Let's find the biaxial strain in the (001) plane at which the strain normal to the plane of Si2Ge3Sn (I-4m2) hits 3.130 %, within 0.300 %. We use UPET with PET-OMAD-S for each run. Keep in mind that runs are possible only at -3, -1.5, +1.5 and +3 %, and at no other setting.

First we try +3 %. The result is −3.095 %. Here the physics tells us where to go: a crystal that is stretched in a plane usually gets thinner across it. Our value is too low, so we step to −1.5 % and get 1.495 %.

Putting a straight line through the last two results puts the target at roughly −3.1 %. The closest setting is −3 %, and there we get 2.958 %. Close enough, so no further runs are needed.